We want to know the share of Ti replaced by Sc for which the lattice parameter c of TiB2 (P6/mmm) comes to 3.40 Å within 0.02 Å. Calculations with PBEsol, carried out in VASP 6.6.1, will tell us. The calculations in this exercise can only be run at the following settings: 0, 33.3, 66.7 and 100 %.

A first run at 0 % gives a value of 3.18 Å.

Run one took an extreme setting and fell short. Settings on one side are all that is left. Trying 66.7 % gives 3.39 Å. Since the value now falls within the tolerance, no further runs are needed, and the search finishes after two runs.